We look for the biaxial strain in the (100) plane at which the volume per atom of TaNbO4 (P2_1/c) reaches 12.08 Å³, within 0.02 Å³, using PBEsol in Quantum ESPRESSO 7.5. Any run has to use one of 0, +1.2, +2.4 and +3.6 %.

At 0 %, the first result is 11.66 Å³.

The value so far is too low. Since stretching a crystal usually gives it more volume, the next run uses +2.4 %, which gives 11.94 Å³.

Linearly, the last two runs point to about +3.6 %. Running at +3.6 %, the nearest available, yields 12.09 Å³.

The target of 12.08 Å³ is thus met within the tolerance after three runs.